For Si5SnC6 (P3m1), the question was at which biaxial strain in the (0001) plane its strain normal to the plane would equal 0.31 %, within 0.05 %. It was answered with PBE calculations run in VASP. The calculations could be set up only at the following settings: -2.4, -1.2, +1.2 and +2.4 %.

The first run, at +1.2 %, gave -0.26 %. The last value was too low. The next setting, -2.4 %, was taken from the side indicated by the fact that a crystal that is stretched in a plane usually gets thinner across it, and the run gave 0.57 %.

A straight line through the last two runs reached the target at about -1.3 %. The nearest available setting was -1.2 %, which gave 0.28 %. The result matched the target of 0.31 % within the tolerance, and no further runs were made.